Pressure as a handle on the band gap of GeO2 (rutile)

The question is at which pressure the band gap of GeO2 (rutile) reaches 1.400 eV, within 0.020 eV. I answered it with PBEsol calculations in PySCF. For reference, the setup only allows runs at 0, 2, 4 and 8 GPa.

The first run, at 8 GPa, gives 1.660 eV. That first value was too high, and because it came from the setting at the edge of the range, there's just one direction left to try. 4 GPa came next and gave 1.481 eV.

Going by a straight line through the previous two points, the target should be near 2.2 GPa. At 2 GPa, the nearest setting on offer, the result is 1.389 eV. This one is inside the tolerance, which ends the search.